Finding the biaxial strain in the (0001) plane that gives TaMoSe4 (P-6m2) a desired volume per atom

Calculations with PBE+D3(BJ) in VASP 6.6.1 are used to determine the biaxial strain in the (0001) plane at which TaMoSe4 (P-6m2) reaches a volume per atom of 21.038 Å³, allowing a deviation of 0.040 Å³. Calculations are available only at 0, +1, +2 and +3 %, so the answer can be given only in terms of these settings.

The first setting tried is 0 %, which gives 20.331 Å³. The value obtained so far is too low, and since stretching a crystal usually gives it more volume, the next run was placed at +1 %, which gave 20.559 Å³. From a straight line through the last two results, the target should be reached at about +3.1 %, and the run at the nearest available setting, +3 %, yields 21.045 Å³. The result is thus within the tolerance, which concludes the search after three runs.